The question here concerns Y2Si2O7 (C2/m): for what biaxial strain in the (100) plane is its band gap equal to 4.69 eV, within 0.01 eV? I address it with PBEsol, as implemented in Quantum ESPRESSO 7.5. Calculations are available only at the following settings: -3, -2, -1 and 0 %.

I started the search at 0 %, where the value comes out as 4.85 eV. I began at one end of the range of settings, and the result there was too high. All remaining candidates lie on the opposite side, so the second run uses -2 %. It gives 4.78 eV.

The direction was right, the distance too small. Going on to -3 %, I find 4.70 eV. This lies within the tolerance of the target, so I end the search here, after three runs.

The table below lists all the runs described above, in the order in which I made them.

| strain (%) | band gap (eV) |
|---|---|
| 0 | 4.85 |
| -2 | 4.78 |
| -3 | 4.70 |